The aim is to find, among 16 crystals of the NiAs type, one with a mean nearest-neighbour distance of 2.1382 Å, within 0.0200 Å. Candidates are calculated one by one with PET-OMat-S in UPET 0.3.1.

For every candidate the mean atomic mass is known in advance:

| candidate | mean atomic mass (u) |
|---|---|
| SiSn | 73 |
| ZnSe | 72 |
| AlRh | 65 |
| PdBi | 158 |
| ZrSe | 85 |
| InP | 73 |
| TiN | 31 |
| NiS | 45 |
| GaPb | 138 |
| NbP | 62 |
| CoBi | 134 |
| NiAs | 67 |
| HfSe | 129 |
| HfGe | 126 |
| CuBi | 136 |
| NiGe | 66 |

In earlier results for crystals of the NiAs type, mean atomic mass and mean nearest-neighbour distance mostly rise together. A candidate with a higher mean atomic mass is therefore expected to have a larger mean nearest-neighbour distance.

The first candidate is NiS, with a mean nearest-neighbour distance of 2.3746 Å. Since the value is too high, TiN is tried next for its lower mean atomic mass of 31 u. It gives 2.1260 Å. That matches 2.1382 Å within the tolerance. The search stops after two runs.